Question: at which strain along [111] under uniaxial stress does the maximum zone-centre phonon frequency without LO shift of SiO2 (Fd-3m) reach 1214 cm⁻¹, within 2 cm⁻¹? Calculations with LDA in SIESTA answer it. Runs are available only at -2.4, -1.2, 0, +1.2 and +2.4 %.

The first run is at 0 %. It gives 1183 cm⁻¹. That is too low. One run does not show which way to go. A second run is made at −1.2 %. It gives 1196 cm⁻¹.

By a straight line through the last two results, the target lies near −2.9 %. So the next run is at −2.4 %. It gives 1214 cm⁻¹. This is within the tolerance. The search ends.